### Mg4TeSeS2 (P3m1): biaxial strain in the (0001) plane required for a given mean nearest-neighbour distance

The question was at which biaxial strain in the (0001) plane the mean nearest-neighbour distance of Mg4TeSeS2 (P3m1) would be 2.5387 Å, with a tolerance of 0.0010 Å. It was answered by runs with MACE-MPA-0 in MACE. Only the settings -2, -1, 0, +1 and +2 % were open to calculation.

The search began at +1 %, where the calculation gave 2.5521 Å. The value so far was too high. Since stretching a crystal usually moves its atoms apart, the next run used 0 %, which gave 2.5469 Å.

The straight line through the two most recent results crossed the target near −1.6 %. At −2 %, the nearest available setting, the result was 2.5357 Å. A straight line through the last two runs reached the target at about −1.5 %. The nearest available setting, −1 %, gave 2.5414 Å. The search ended without a matching setting. Between −2 % and −1 %, which were adjacent, the results bracketed 2.5387 Å without either lying within the tolerance. The nearest value, 2.5414 Å, belonged to −1 %. A straight line through both results crossed 2.5387 Å near −1.5 %.